This search concerns BaSr3F8 (R-3m): which biaxial strain in the (0001) plane gives a minimum direct gap of 6.737 eV, within 0.006 eV? Each run is a PBEsol calculation in VASP. The settings available for the runs are -1, -0.5, 0, +0.5 and +1 %, and no others.

The first run, at 0 %, gives 6.792 eV. Since the value is too high and one run cannot tell the direction, we also run at +0.5 %. The result is 6.764 eV. A linear estimate based on the last two runs gives +0.98 %. Next is +1 %, the closest available setting, with a result of 6.735 eV. The value lies within the tolerance of the target, so no further runs are needed.